### Screening crystals that contain magnesium for a wanted value of static permittivity

I search 13 crystals that contain magnesium for a static permittivity of 13.52, allowing 0.40. One candidate at a time, I compute the static permittivity with PBEsol in Quantum ESPRESSO.

The table below shows the band gap for every candidate, taken from earlier calculations.

| candidate | structure | band gap (eV) |
|---|---|---|
| MgSe | wurtzite | 2.5 |
| Mg4H7F | Amm2 | 3.7 |
| MgZnO2 | Pmmn | 2.4 |
| Mg3ZnS4 | Cmmm | 1.2 |
| MgF2 | P3_121 | 6.5 |
| MgS | wurtzite | 3.3 |
| Mg3ZnSeS3 | Pmm2 | 2.5 |
| MgZnSe2 | P-4m2 | 1.7 |
| MgZnF4 | I4_1md | 4.6 |
| Mg2Zn3CdS6 | P31m | 2.1 |
| MgSe | NiAs type | 2.4 |
| Mg5ZnO6 | Cmmm | 2.8 |
| MgCd3SeS3 | R3m | 1.3 |

Among crystals that contain magnesium, a larger band gap has mostly gone with a lower static permittivity in earlier results, and this guides my choice. First I calculate Mg2Zn3CdS6: 8.37. To bring the value up I need a smaller band gap, so I calculate Mg3ZnS4 (1.2 eV) and find 22.65. The straight line through the last two results crosses the target at a band gap of about 1.8 eV. I therefore calculate MgZnSe2 (1.7 eV), which gives 8.75. A straight line through the last two results puts the target at a band gap of about 1.5 eV. Of the crystals left, MgCd3SeS3 comes nearest (1.3 eV), and it gives 9.19. Answer: no match found. Going by the results so far and the rule I followed, the band gap of the wanted crystal should lie between 1.2 eV and 1.3 eV. No untried candidate falls in this interval. The nearest value came from MgCd3SeS3, with 9.19.